## Identification of a crystal with a specified transverse speed of sound among crystals that contain antimony

The transverse speed of sound of 9 crystals that contain antimony is computed candidate by candidate at the MACE-MPA-0+D3(BJ) level in MACE until a value of 2.0 km/s within 0.1 km/s is obtained.

The table below lists the previously known mean atomic mass of each candidate.

| candidate | structure | mean atomic mass (u) |
|---|---|---|
| Ga3SbAs2 | Pm | 80.1 |
| Bi5SbTe4S5 | Cm | 122.5 |
| In5Sb2AsP2 | R3m | 95.4 |
| Ba2YbSbO6 | Fm-3m | 66.5 |
| In5SbAs2P2 | Imm2 | 90.8 |
| Al2Ga2SbAs3 | Cmm2 | 67.5 |
| AuSbO4 | C2/c | 63.8 |
| Na2BiSbO6 | R3 | 47.3 |
| AlGa3In2Sb2As4 | Cm | 84.1 |

Candidates are selected on the basis that, for crystals that contain antimony, earlier results mostly link a higher mean atomic mass with a lower transverse speed of sound.

Ba2YbSbO6 is calculated first and gives 2.7 km/s.

A higher mean atomic mass is sought next because the value is too high, and In5Sb2AsP2, with a mean atomic mass of 95.4 u, gives 1.8 km/s.

A straight line through the last two results places the target at a mean atomic mass of about 89.0 u. Of the remaining candidates, In5SbAs2P2 (90.8 u) lies closest and gives 2.0 km/s.

With this value, the target of 2.0 km/s is reached, and this crystal was taken as the answer after three runs.